At which strain along [001] under uniaxial stress does the volume per atom of BaLaCd4 (F-43m) reach 26.518 Å³, within 0.020 Å³? Calculations with PBEsol in VASP 6.6.1 can answer this. Runs were possible at a fixed set of settings only. These were -1.5, -0.75, 0, +0.75 and +1.5 %.

The search begins at 0 %, with a result of 26.684 Å³.

The search tries −1.5 % next and gets 26.512 Å³. The reason for this choice is simple. The value was too high, and stretching a crystal usually gives it more volume.

The target is reached, and the search ends after two runs.